**Finding the pressure at which Si5Ge (Imm2) reaches the wanted minimum direct gap**

I wanted to find the pressure at which Si5Ge (Imm2) has a minimum direct gap of 0.883 eV (tolerance 0.007 eV), so I ran GPAW with PBEsol at several settings. The settings available to me are 0, 2, 4, 6 and 8 GPa, and nothing in between.

I started at 0 GPa and got 0.918 eV. The value from my first run was too high, and that run had used the last setting available in that direction. That left one side only, so I tried 4 GPa and got 0.849 eV. Following a straight line through the last two results, I expected the target near 2.0 GPa. So I tried 2 GPa, the nearest setting, and got 0.883 eV. Close enough to the target, so I stopped here.